The aim of this search is to identify, among 15 crystals that contain gallium, one whose band gap equals 0.72 eV to within 0.09 eV. Each candidate was calculated individually with VASP 6.6.1 at the RPBE level. Prior to these calculations, the geometries were optimised with PBE. For all candidates, the mean atomic mass is available beforehand, as listed below.

```
candidate            mean atomic mass (u)
AlGa2N3 (P3m1)                       34.7
Ga4Se3S3 (P1)                        61.2
Ga3InGe2S8 (C222)                    51.8
AlGa2Sb3 (Cm)                        88.6
AlGa2As3 (Imm2)                      65.2
AlGaS3 (R3c)                         38.6
GaPb (I-4m2)                        138.5
Ga3Ge2BiS8 (C222)                    58.6
GaIn3O6 (R3)                         51.0
ScGa3Ge2S8 (C222)                    46.8
Sc2Al4GaInO12 (P-1)                  28.7
YAl6GaO12 (P1)                       25.6
AlGa2Sb3 (Imm2)                      88.6
GaRu3 (P6_3/mmc)                     93.2
Ga2WB2 (Imm2)                        69.0
```

Among crystals that contain gallium, a higher mean atomic mass has in earlier results mostly gone with a smaller band gap. The selection of candidates was guided accordingly. The calculation for Ga4Se3S3, the first candidate, gives 1.27 eV. Being above the target, this result points to a higher mean atomic mass. AlGa2As3, with 65.2 u, was therefore calculated next and gives 0.75 eV. This crystal meets the requirement, and no further candidates were examined.